Pressure and the density of AlB4As2N3 (Cm)

The aim is to find the pressure for which AlB4As2N3 (Cm) has a density of 3.40 g/cm³, to within 0.02 g/cm³. Calculations with rev-vdW-DF2, carried out in VASP, serve this purpose. The set of permitted settings comprises 0, 1, 2, 3 and 4 GPa and nothing beyond these.

The search begins at 0 GPa, where the result is 3.29 g/cm³. It is known that pressure raises the density. As the value at this stage is too low, the search proceeds to 2 GPa, which gives 3.48 g/cm³.

Drawing a straight line through the two most recent runs gives an estimate of about 1.2 GPa. Of the available settings, 1 GPa lies nearest, and the run there gives 3.39 g/cm³. The result is therefore close enough to the target of 3.40 g/cm³, and the search ends after three runs.